Using the biaxial strain in the (010) plane to bring the volume per atom of BaMgMnO3 (Imm2) to a wanted value

The task in this exercise is to find the biaxial strain in the (010) plane that brings the volume per atom of BaMgMnO3 (Imm2) to 13.44 Å³, to within 0.02 Å³, using PBE as implemented in VASP. Calculations are available only at the following settings: -3, -2, -1 and 0 %.

We begin at 0 % and obtain 13.85 Å³. The value so far is too high. Because stretching a crystal usually gives it more volume, the next setting should lie on the side this indicates, so we try -2 %. It gives 13.57 Å³. From a linear estimate based on the last two results, the target lies near -2.9 %. At -3 %, the closest setting, the result is 13.43 Å³. That value lies close enough to the target of 13.44 Å³, and the search stops after three runs.